A screen of crystals that contain selenium for a chosen band gap

This search looks among 10 crystals that contain selenium for one whose band gap equals 1.15 eV, within 0.03 eV. Candidates are calculated one after the other with mBJ in VASP 6.6.1. The crystal structures used here were relaxed beforehand with PBE.

Each candidate's mean atomic mass is already known. The table below lists these values.

```
candidate           mean atomic mass (u)
MgHgTeSe (Pmm2)                   107.87
Au2Se3 (Fdd2)                     126.17
GaAuGeSe4 (I-4)                    93.60
Zn2TeSe (R3m)                      84.33
Cd5HgTe2SeS3 (Pm)                  99.42
Sn4SeS7 (R3m)                      64.85
Zn2Pb2TeSe3 (Fmm2)                113.71
Cs2Ni2PdSe4 (C2/m)                 89.50
Zn4SeS3 (Amm2)                     54.58
Pb4SeS3 (I4/mmm)                  125.49
```

The choice of candidates is guided by earlier results for crystals that contain selenium: there, a higher mean atomic mass mostly comes with a smaller band gap.

Starting with Cs2Ni2PdSe4, the calculated band gap is 1.20 eV. The result is above the target. The search therefore moves to a crystal with a higher mean atomic mass, GaAuGeSe4 (93.60 u), which gives 1.22 eV. Contrary to the rule of thumb, GaAuGeSe4 lies further from the target than the previous candidate. This shows that the mean atomic mass is not the only factor, and the search goes on. Since the value is too high, a candidate with a higher mean atomic mass is chosen next. This is Cd5HgTe2SeS3, whose mean atomic mass is 99.42 u, and its result is 1.17 eV. The search is complete after three runs, because this crystal matches the target within the tolerance.